The minimum direct gap of MgZnSn2O6 (R3) was to be brought to 1.84 eV, within 0.02 eV, by choosing the biaxial strain in the (0001) plane. Each run used PBEsol in Quantum ESPRESSO. Runs were possible only at -2.4, -1.2, 0, +1.2 and +2.4 %.

The first run, at -1.2 %, gave 2.15 eV.

Too high, but one point did not fix the direction. A second run at 0 % gave 2.07 eV.

From a straight line through the last two points, the target lay at about +3.4 %. A run at the nearest available setting, +2.4 %, returned 1.83 eV.

The tolerance was met at this point, and the search for 1.84 eV was complete.